The task: find the biaxial strain in the (0001) plane at which the mean nearest-neighbour distance of ScIn3Fe2S8 (R-3m) comes to 2.4160 Å, within 0.0009 Å. The runs use SevenNet-l3i5 in SevenNet. Only a limited set of settings is available. It consists of -0.75, 0, +0.75 and +1.5 %.

We start at 0 %. The result is 2.4097 Å. Our value is too low. Because stretching a crystal usually moves its atoms apart, the search moves toward +1.5 %. That run gives 2.4218 Å. The linear estimate from the last two runs is +0.78 %. Nearest to that is +0.75 %, which gives 2.4158 Å. That is close enough to 2.4160 Å. The search stops after three runs.

All runs so far appear in the next table. They are given in the order in which they were made.

\begin{tabular}{lr}
\hline
strain (\%) & mean nearest-neighbour distance (Å) \\
\hline
0 & 2.4097 \\
1.5 & 2.4218 \\
0.75 & 2.4158 \\
\hline
\end{tabular}